We want to find the pressure at which Zn3P2 (Ia-3) has a change in volume per atom of -13.02 %, within 0.50 %. The runs are done with PBEsol in VASP. Keep in mind that calculations are available only at 5, 10, 15 and 20 GPa, so the answer has to be one of these settings.

At 10 GPa, the first calculation yields -9.53 %. Too high. To learn which direction helps, we make a second run at 15 GPa and obtain -12.93 %. This is within the tolerance, so the search stops here.